The goal was to identify which of 12 crystals of space group Cm has a minimum direct gap of 1.76 eV to within 0.10 eV. For this purpose, the minimum direct gap was calculated with rev-vdW-DF2 in CP2K, one candidate after another. Structural relaxation had been carried out separately with PBEsol before the properties were computed.

Each candidate's mean atomic mass was known beforehand and is given in the table below.

```
candidate    mean atomic mass (u)
GeSnTe2                    111.63
Al2GaIn3N6                  46.02
GaAlN2                      31.18
Ge4SnTe5                   104.72
ScAlN2                      24.99
ScInN2                      46.95
Si5Ge6Sn                    57.91
Ga5Sb2AsP2                  72.90
AlGaO3                      28.94
ScGaO3                      32.54
VGaC2                       36.17
Al2Ga3Sb4As                 82.51
```

Earlier results for crystals of space group Cm link a higher mean atomic mass to a smaller minimum direct gap in most cases, and this tendency served as a guide in choosing among them. For the first candidate, Si5Ge6Sn, we obtain a minimum direct gap of 0.44 eV. This is below the target, so we turned to a crystal with a lower mean atomic mass, namely ScAlN2 (24.99 u), which gives 1.71 eV. This crystal is therefore the one sought, and the search ended after two runs.